We look among 9 crystals that contain gallium for an effective hole mass of 0.72 mₑ within 0.04 mₑ, calculating one candidate after another with LDA in GPAW. The geometries come from an earlier relaxation with r2SCAN. The table lists the minimum direct gap of every candidate, as known from earlier calculations.

\begin{tabular}{lrr}
\hline
candidate & structure & minimum direct gap (eV) \\
\hline
YGaO3 & Pnma & 3.9 \\
LuAl2GaO6 & R3 & 4.0 \\
GaAl3N4 & Cm & 3.6 \\
GaIn3P4 & Amm2 & 0.4 \\
AlGa3SbP3 & Pmm2 & 0.7 \\
Al4Ga2As3P3 & Pm & 1.3 \\
AlGaCdTe4 & I-4 & 1.4 \\
Ga2CdSe4 & I-4 & 1.3 \\
Ga3AsP2 & Imm2 & 1.2 \\
\hline
\end{tabular}

For crystals that contain gallium, earlier results link a larger minimum direct gap mostly to a larger effective hole mass. The next candidate is picked accordingly.

The first candidate is Ga2CdSe4, with an effective hole mass of 0.29 mₑ. Too low, hence AlGaCdTe4, with minimum direct gap 1.4 eV, which is larger. It gives 0.28 mₑ. The result for AlGaCdTe4 moved away from the target, against the rule of thumb, so minimum direct gap is not all that counts. The search continues. To raise the value, a larger minimum direct gap was needed. GaAl3N4, with a minimum direct gap of 3.6 eV, came next and gave 0.70 mₑ. This is the crystal sought. The search took three runs.